The aim is to locate the strain along [001] under uniaxial stress for which the volume per atom of MnFePt2 (I-4m2) comes to 14.375 Å³ within 0.004 Å³, using MACE-MPA-0 in MACE. The choice is restricted to -1.5, -1, -0.5 and 0 %, since those are the only settings at which runs can be made.

A first calculation at 0 % comes out at 14.402 Å³. Because stretching a crystal usually gives it more volume, a result that is too high points toward -1 %. Running that setting gives 14.346 Å³. Following a linear estimate based on the last two runs, the target lies near -0.48 %. The nearest available choice, -0.5 %, gives 14.373 Å³. That falls within the tolerance, so no further runs are needed.